The question is which of 10 films with (100) faces has an ionisation energy of 5.5 eV, to within 0.1 eV. The ionisation energy is calculated for one candidate at a time with PBE in CP2K. The table below gives the band gap of every candidate, taken from earlier calculations.

```json
[
  {"candidate": "TaSi2BiO8(100)", "crystal structure": "I-4m2", "film": "3.4 Å", "band gap (eV)": 1.917},
  {"candidate": "ZrSe2(100)", "crystal structure": "Pca2_1", "film": "10.0 Å", "band gap (eV)": 0.839},
  {"candidate": "GaAlP2(100)", "crystal structure": "P-4m2", "film": "17.5 Å", "band gap (eV)": 1.139},
  {"candidate": "CsLiTeO4(100)", "crystal structure": "I-4", "film": "6.0 Å", "band gap (eV)": 3.119},
  {"candidate": "Sc4InN5(100)", "crystal structure": "I4/m", "film": "3.6 Å", "band gap (eV)": 0.917},
  {"candidate": "SiGe(100)", "crystal structure": "C2/m", "film": "11.9 Å, H-capped", "band gap (eV)": 0.985},
  {"candidate": "NbAlO4(100)", "crystal structure": "C2/m", "film": "17.5 Å", "band gap (eV)": 3.157},
  {"candidate": "SiO2(100)", "crystal structure": "Pna2_1", "film": "10.3 Å", "band gap (eV)": 2.555},
  {"candidate": "ZnGeN2(100)", "crystal structure": "Pna2_1", "film": "11.0 Å", "band gap (eV)": 0.998},
  {"candidate": "Mg2Zn2ClF7(100)", "crystal structure": "–", "film": "13 Å, Cl at the surface", "band gap (eV)": 1.450}
]
```

As a guide: in earlier results for films with (100) faces, a larger band gap usually came with a higher ionisation energy.

A first run on NbAlO4(100) returns an ionisation energy of 7.7 eV. Too high. Moving to a smaller band gap, we try Mg2Zn2ClF7(100) (1.450 eV), which gives 7.0 eV. Since that is too high, ZrSe2(100) is run next for its smaller band gap (0.839 eV). It gives 4.2 eV. On a straight line through the last two results, the target would lie at a band gap of roughly 1.123 eV. Among the remaining candidates GaAlP2(100) comes closest, with 1.139 eV. It gives 5.5 eV. This crystal is the one sought, and the search ends.